Which of 11 crystals that contain tellurium has a formation energy of -0.144 eV/atom, to within 0.030 eV/atom? To answer this, the formation energy is calculated for one candidate at a time, with optPBE-vdW in VASP.

The mean atomic mass is already known for every candidate and is listed in the table below.

| candidate | structure | mean atomic mass (u) |
|---|---|---|
| ZnInAsTe | R3m | 95.7 |
| ZnInPTe | R3m | 84.7 |
| In3AgAs2Te2 | P-4m2 | 107.2 |
| ZnInSbTe | R3m | 107.4 |
| MgZnTe2 | P3m1 | 86.2 |
| ZnInBiTe | R3m | 129.2 |
| AgBi3As2Te2 | P-4m2 | 142.5 |
| Sc2TeSe2 | R3m | 75.1 |
| GaIn3Te2S4 | Cm | 79.8 |
| ZnAu2GeTe4 | I-4 | 130.3 |
| Mg5CdTe6 | P31m | 83.3 |

Earlier results for crystals that contain tellurium show that those with a higher mean atomic mass mostly have a higher formation energy. This guides the choice of the next candidate.

Starting with GaIn3Te2S4, we obtain a formation energy of -0.571 eV/atom. The result is below the target. We therefore move to a higher mean atomic mass and take ZnInSbTe (107.4 u), which gives -0.250 eV/atom. Since the value falls short of the target, the next candidate should have a higher mean atomic mass. This is ZnInBiTe, at 129.2 u, which yields -0.161 eV/atom. That matches the target, -0.144 eV/atom, and the search ends here.